This page records a search among 12 crystals of space group Cm for a band gap of 4.198 eV (tolerance 0.200 eV). Each candidate was calculated individually with LDA as implemented in Quantum ESPRESSO. The geometries were taken from an earlier relaxation performed with r2SCAN.

For every candidate, the mean atomic mass is known beforehand and given below.

```
candidate    mean atomic mass (u)
ScAl3O6                      22.2
Ta3V3B8                      55.9
MgSiGeSnN4                   37.5
SiGe2Sn3                     88.2
Mg2SiGeO6                    24.5
Mg3Be2CdTe6                  80.7
ScAl2Ga3N6                   32.7
GaCd2AgSe3S                  83.9
Si2GeO6                      25.0
Zr2HfMoC4                    63.1
NbMo2Si5Ge                   55.3
IrTeSe                      132.9
```

Within crystals of space group Cm, the mean atomic mass and the band gap have mostly moved in opposite directions in earlier results, those with a higher mean atomic mass having a smaller band gap. The next candidate is chosen accordingly.

The first candidate is Zr2HfMoC4, whose band gap comes out as 0.000 eV.

To raise the result, a candidate with a lower mean atomic mass is needed. ScAl3O6, at 22.2 u, gives 4.183 eV.

The result falls within the tolerance, so this crystal is the one that was looked for, and the search ends after two runs.